The task is to find which of 12 crystals that contain antimony has a minimum direct gap of 1.1 eV, within 0.1 eV. The minimum direct gap is calculated with PBEsol in the unnamed plane-wave code, one candidate at a time.

For each candidate, the mean nearest-neighbour distance is already known from previous calculations, and the table below gathers them.

```
candidate	structure	mean nearest-neighbour distance (Å)
TaNbSb2O10	Pm	1.916
ScGe2Sb3Te4Se4	Cm	2.726
Al2In3Sb5	I-4m2	2.746
Ga3SbN2	Cmc2_1	2.093
Al3SbAsP	Cm	2.435
Ga4SbAsP2	I-42m	2.424
Al4GeSb2Se	I-42m	2.523
AlGaInSb2P	C222_1	2.556
Mg3Sb2	P-3m1	2.874
InAlSb2	Pmc2_1	2.700
Ca6BiSbN2	Fm-3m	2.611
NbSbO4	Pnna	1.943
```

Earlier results for crystals that contain antimony show that those with a larger mean nearest-neighbour distance mostly have a smaller minimum direct gap. This guides the choice of the next candidate.

The first candidate is Ga4SbAsP2, whose minimum direct gap comes out as 0.5 eV. Since the value is too low, the next candidate is Ga3SbN2, with a smaller mean nearest-neighbour distance of 2.093 Å. Its result is 1.1 eV. This crystal satisfies the search, which ends here after two runs.